Adjusting the strain normal to the plane of ZnSiO3 (Imm2) by biaxial strain in the (010) plane

We want to find the biaxial strain in the (010) plane at which the strain normal to the plane of ZnSiO3 (Imm2) comes to 0.748 %, to within 0.200 %, and use rigid-ion Morse calculations in LAMMPS for this purpose. Runs exist for -2, -1, +1 and +2 % and for no other settings, so the question has to be answered on this grid.

A first calculation at -2 % yields 1.681 %. Our current result is too high. We know from physics that a crystal that is stretched in a plane usually gets thinner across it. This points to -1 % as the next setting, and the calculation gives 0.830 %. This result is close enough to the target of 0.748 %, and the search stops after two runs.